We seek the pressure at which the density of Ga3Au (Pm-3n) equals 10.430 g/cm³ to within 0.090 g/cm³. The calculations use PBEsol as implemented in GPAW 26.7.0. Runs are limited to 0, 2.5, 5 and 10 GPa, and no intermediate settings are available.

The first run, at 0 GPa, gives 9.632 g/cm³. So far the value is too low. It is known that pressure raises the density. The search therefore moves to 2.5 GPa, which gives 9.921 g/cm³. The last two results define a straight line that meets the target at about 6.9 GPa. At 5 GPa, the nearest setting available, the value is 10.175 g/cm³. This step went the right way without reaching the target. Continuing in the same direction to 10 GPa gives 10.612 g/cm³. The settings 5 GPa and 10 GPa are neighbours, and their results bracket the target of 10.430 g/cm³. Neither result is within the tolerance, so no setting satisfies the search. The best available is 10 GPa, which gives 10.612 g/cm³, while a linear estimate places the target at about 7.9 GPa.